# Thickness of a film with (110) faces as a means of setting the maximum atomic spin moment of VFe (CsCl type)

At what thickness of a film with (110) faces does the maximum atomic spin moment of VFe (CsCl type) reach 0.503 μB, within 0.040 μB? We answer this with PBEsol calculations in VASP 6.6.1. Runs are limited to 4, 8, 12 and 16.1 Å, and no intermediate settings are available.

At 4 Å, the starting point, the result is 0.238 μB. At the extreme setting used first, the value was too low. Settings on one side are therefore the only ones left, and 8 Å was tried next. It gave 0.490 μB. The result is within the tolerance of the target value, so no further runs are needed.